Target: a minimum direct gap of 3.32 eV for InB2N3 (single layer), within 0.01 eV. The strain along the line at right angles to a shortest lattice vector under uniaxial stress is varied. Runs use LDA in ABINIT 10.8.3. Runs are available only at 0, +0.75, +1.5 and +3 %.

At 0 %, the first run gives 3.36 eV. The first run sat at an extreme setting and came out too high. That leaves settings on one side only. +0.75 % is next. It gives 3.32 eV. The run at +0.75 % gives 3.32 eV, which meets the target. Total: two runs.